This search asks which of 11 crystals that contain sulfur reaches a density of 5.2 g/cm³, within 0.2 g/cm³. The density is computed for a single candidate at each step, with AM05 in SIESTA 5.4.2. The table below gives the known mean atomic mass of each candidate.

\begin{tabular}{lr}
\hline
candidate & mean atomic mass (u) \\
\hline
ZnBeS2 (R3m) & 34.6 \\
BaCa3S4 (Pm-3m) & 48.2 \\
Cd3SeS2 (Imm2) & 80.1 \\
SnPb2Se2S (Immm) & 120.5 \\
PbS (zinc blende) & 119.6 \\
Sn4Te2SeS (C2/m) & 105.1 \\
MgPb2S3 (Immm) & 89.1 \\
TaInS2 (P-6m2) & 90.0 \\
Cd2SeS (P-4m2) & 84.0 \\
Mg2SeSO2 (R3m) & 31.9 \\
CdCu2SnTe2S2 (Fmm2) & 84.7 \\
\hline
\end{tabular}

Earlier results give us a hint for crystals that contain sulfur. Those whose mean atomic mass is higher mostly have a density that is higher, so we pick candidates with that in mind. First up is Mg2SeSO2. Its density is 3.4 g/cm³. That is too low, so the next candidate should have a higher mean atomic mass: Cd2SeS, with 84.0 u. It gives 5.3 g/cm³. With this result within the tolerance, we have found our crystal after two runs in total.